Of 11 crystals that contain indium, one was sought with a band gap of 1.206 eV, within 0.080 eV. The band gap was calculated candidate by candidate, using PBEsol in VASP. Before these runs, the structures had been relaxed using PBE.

The table gives the known mean atomic mass of every candidate.

| candidate | mean atomic mass (u) |
|---|---|
| In3Ag2Au9Pd (P3m1) | 162.6 |
| ScInO3 (R3c) | 41.6 |
| InSn (Cmme) | 116.8 |
| AlIn2N3 (Cmc2_1) | 49.8 |
| In2SeS (Pmn2_1) | 85.2 |
| GaIn3N4 (P6_3mc) | 58.8 |
| Y2Sc3In3N8 (Pmm2) | 48.1 |
| ScAlInN3 (Imm2) | 38.1 |
| LuGaIn2O6 (R3) | 57.0 |
| YGaIn2N4 (Pmm2) | 55.5 |
| Al2InBAs4 (P3m1) | 59.9 |

Earlier results for crystals that contain indium showed that those with a higher mean atomic mass mostly had a smaller band gap. This guided the choice of candidates. Run 1 was on ScInO3. The band gap came to 2.619 eV. Result too high. Moved to a higher mean atomic mass with In2SeS (85.2 u): 1.157 eV. That matched the target of 1.206 eV within the tolerance, and the search among crystals stopped here.